### Determination of the pressure at which Ta2Nb5VN8 (P3m1) attains a specified volume per atom

The volume per atom of Ta2Nb5VN8 (P3m1) is to be brought to 12.58 Å³, within 0.03 Å³, by adjusting the pressure. Each run is a PBE calculation in the unnamed plane-wave code. Only the settings 0, 3, 6, 9 and 12 GPa may be used for the runs.

The first calculation, at 0 GPa, yields 12.89 Å³. The last value was too high, and pressure lowers the volume per atom. Accordingly, 3 GPa is tried next and yields 12.72 Å³.

Linear estimation from the last two runs suggests 5.5 GPa. Taking the nearest available setting, 6 GPa, one obtains 12.56 Å³. The result meets the target within the tolerance, and the search stops here, after three runs.